**Search of crystals of two elements for a wanted minimum direct gap**

It was to be found which of 12 crystals of two elements reaches a minimum direct gap of 6.954 eV, within 0.200 eV. For this, the candidates were calculated one at a time with PBE0, using VASP. Before these calculations, the structures were relaxed with PBE+D3(BJ). The candidates are listed below together with their mean atomic mass, known from before.

| candidate | structure | mean atomic mass (u) |
|---|---|---|
| SnS2 | CdI2 type | 60.9 |
| Bi2S3 | R-3m | 102.8 |
| CdF2 | rutile | 50.1 |
| InS | P6_3/mmc | 73.4 |
| Sb2S3 | P-3m1 | 67.9 |
| SiSe2 | Ibam | 62.0 |
| ZnO | zinc blende | 40.7 |
| SnH4 | Pban | 24.5 |
| V2O5 | C2/m | 26.0 |
| InP | R-3m | 72.9 |
| NiO2 | P-3m1 | 30.2 |
| ZnO | P6_3/mmc | 40.7 |

For crystals of two elements, a higher mean atomic mass has been found in earlier results to go mostly with a smaller minimum direct gap. The choice was guided by this.

For Sb2S3, the first candidate, the minimum direct gap came out as 1.354 eV.

Too low a result was obtained, and the next candidate, V2O5, was picked for its lower mean atomic mass of 26.0 u. Its result is 3.204 eV.

Too low, so the search moved to a lower mean atomic mass, choosing SnH4 at 24.5 u. It gave 6.860 eV.

With this value the target of 6.954 eV is reached within the tolerance, and this crystal was taken as the answer after three runs.